Target: formation energy of −2.18 eV/atom (tolerance 0.10 eV/atom). Candidates: 12 crystals of four elements. Method: MACE-MPA-0, MACE 0.3.16, one candidate per run. Values of the volume per atom, known from earlier calculations, are:

| candidate | structure | volume per atom (Å³) |
|---|---|---|
| TaSi2AsO8 | I-4m2 | 10.890 |
| ZrSi2GeO8 | Imm2 | 9.759 |
| LuAl2InO6 | R3 | 10.518 |
| ZnAlInO4 | Imma | 11.520 |
| Zn2CdHgS4 | Cm | 23.265 |
| SrCdAs2O7 | P-1 | 14.491 |
| Li2ZnSnS4 | Pc | 21.965 |
| TaNbMnCr3 | R3m | 13.717 |
| Hf3SnPb2O9 | P-3m1 | 14.398 |
| Ga2CdSnO6 | P-6m2 | 13.313 |
| Li3TaTe2Se2 | Cc | 34.012 |
| AlGa3Sb3As | R3m | 28.306 |

In earlier results for crystals of four elements, volume per atom and formation energy mostly rise together: a larger volume per atom means a higher formation energy. This informs which candidate is tried.

The search starts with Ga2CdSnO6, which gives −1.36 eV/atom. The result exceeds the target. The next choice, ZrSi2GeO8, has a smaller volume per atom of 9.759 Å³ and gives −2.57 eV/atom. A straight line through the last two results puts the target at a volume per atom of about 10.905 Å³. Of the candidates left, TaSi2AsO8 comes nearest, at 10.890 Å³, and it gives −2.43 eV/atom. The value is too low. ZnAlInO4, whose volume per atom is larger at 11.520 Å³, is calculated next and gives −2.15 eV/atom. The crystal sought has been found, after four runs.